## Reaching a wanted mean nearest-neighbour distance in ZrHfO4 (P-4m2) by adjusting the biaxial strain in the (100) plane

Using WC in SIESTA 5.4.2, we search for the biaxial strain in the (100) plane at which the mean nearest-neighbour distance of ZrHfO4 (P-4m2) equals 2.0724 Å to within 0.0002 Å. In answering this, we are restricted to the settings at which a run can be made, namely -3, -1.5, 0, +1.5 and +3 %.

Our first run is made at +1.5 % and returns 2.0654 Å. Since the result is too low and one point does not reveal the direction, we try -1.5 % next and obtain 2.0728 Å.

Since the target falls between the values found at -1.5 % and +1.5 %, the next run is at 0 %, in between, and it yields 2.0723 Å. The result therefore lies close enough to the target of 2.0724 Å, and we stop after three runs. To reach exactly 2.0724 Å, interpolation between the runs indicates a setting of about -0.30 %.

The following table brings together the runs from the preceding discussion, arranged in the order in which they were done.

<table>
<tr><th>strain (%)</th><th>mean nearest-neighbour distance (Å)</th></tr>
<tr><td>1.5</td><td>2.0654</td></tr>
<tr><td>-1.5</td><td>2.0728</td></tr>
<tr><td>0</td><td>2.0723</td></tr>
</table>